Using GLLB-SC in GPAW 26.7.0, I searched for the biaxial strain in the (001) plane at which the band gap of Si3GeO8 (Cmmm) equals 6.30 eV, within a tolerance of 0.01 eV. All structures had first been relaxed with PBEsol, and the calculations were made on those. Only the settings -0.5, 0, +0.5 and +1 % can be run, and no values in between.

A first run at 0 % gave a value of 6.42 eV. Since the value was too high and the direction was not yet known, I made a second run at +0.5 %, obtaining 6.35 eV. Drawing a straight line through the last two results, one arrives at about +0.86 %. The closest setting available is +1 %, and it gave 6.28 eV. Neither +0.5 % nor +1 % gives a result within the tolerance, although these two settings are neighbours and their results lie on either side of 6.30 eV. Of the two, +1 % comes closest with 6.28 eV. Interpolating linearly between them would put 6.30 eV at about +0.86 %.